This section searches for the share of Cl replaced by Br that brings the density of SrCaCl4 (R-3m) to 3.40 g/cm³, to within 0.05 g/cm³, using PBE calculations in Quantum ESPRESSO 7.5. Runs are possible at 0, 25, 50, 75 and 100 %, and not at any setting in between.

The search starts at 25 %, with a result of 3.02 g/cm³. This lies below the target. To see which way the value moves, a second run is made at 50 %, which gives 3.31 g/cm³.

The last step went the right way but not far enough, so the next run is at 75 %, further on. It gives 3.56 g/cm³. Since the results for 50 % and 75 % bracket 3.40 g/cm³ but neither is within the tolerance, no available setting meets the target. The closest result, 3.31 g/cm³, comes from 50 %. A linear estimate between the two puts the target at approximately 59 %.

The runs described so far are gathered below, listed in the order in which they were performed.

```
share replaced (%),density (g/cm³)
25,3.02
50,3.31
75,3.56
```